## Crystals of space group P2/m screened by formation energy

Among 12 crystals of space group P2/m, one with a formation energy of -0.4015 eV/atom, within 0.0500 eV/atom, was sought. Each candidate was calculated in turn with PBE+D3(BJ) in GPAW. The following table lists the mean atomic mass of each candidate, which was known before any calculation.

| candidate | mean atomic mass (u) |
|---|---|
| GeSnSe2S2 | 68.9 |
| HfPt3Se8 | 116.3 |
| GaCuBr4 | 75.5 |
| YCuCl4 | 49.0 |
| Zr2TiSnS8 | 50.5 |
| YNbSe4 | 82.9 |
| W2Se3S | 106.1 |
| ZrTiAs2Br2 | 74.8 |
| NbBiSe4 | 103.0 |
| W2SeS3 | 90.5 |
| HfVS4 | 59.6 |
| ZrHfTi2S8 | 51.8 |

In earlier results for crystals of space group P2/m, those with a higher mean atomic mass mostly also had a higher formation energy, and this trend guided the search.

GeSnSe2S2 was taken as the first candidate. Its formation energy was -0.3482 eV/atom. Since the value was too high, ZrHfTi2S8 was calculated next, as its mean atomic mass of 51.8 u was lower. The result was -1.5408 eV/atom. Since the value was too low, HfVS4 was calculated next, as its mean atomic mass of 59.6 u was higher. The result was -1.2662 eV/atom. The search ended without a match. Based on the results obtained and the rule that guided the search, the wanted crystal was expected to have a mean atomic mass between 59.6 u and 68.9 u, but none of the untried candidates fell in that range. The closest result was that of GeSnSe2S2, at -0.3482 eV/atom.